Our goal is a crystal with a minimum direct gap of 3.8 eV, allowing 0.1 eV either way. There are 8 crystals of space group P6_3/mmc to choose from, and each calculation, done with DD-r2SCANH in VASP 6.6.1, covers one of them. The structures used here were relaxed beforehand with r2SCAN.

We already know the mean atomic mass of every candidate, as listed below.

| candidate | mean atomic mass (u) |
|---|---|
| NaBeAs | 35.6 |
| CuScO2 | 35.1 |
| NaBeP | 21.0 |
| NaBeSb | 51.3 |
| NaBeBi | 80.3 |
| RbScO2 | 40.6 |
| ScAuO2 | 68.5 |
| LiScO2 | 21.0 |

Among crystals of space group P6_3/mmc, a higher mean atomic mass has mostly gone with a smaller minimum direct gap in earlier results, which tells us where to look. Our first calculation is for NaBeSb, and it gives a minimum direct gap of 2.3 eV. Being below the target, the result points to a lower mean atomic mass. For CuScO2 (mean atomic mass 35.1 u), the calculation gave 4.2 eV. Using a linear estimate through the last two points, we aim for a mean atomic mass of about 38.5 u. That leads us to RbScO2, with 40.6 u, and the result is 3.8 eV. This is within the tolerance. The answer is RbScO2, with 3.8 eV, found after three runs.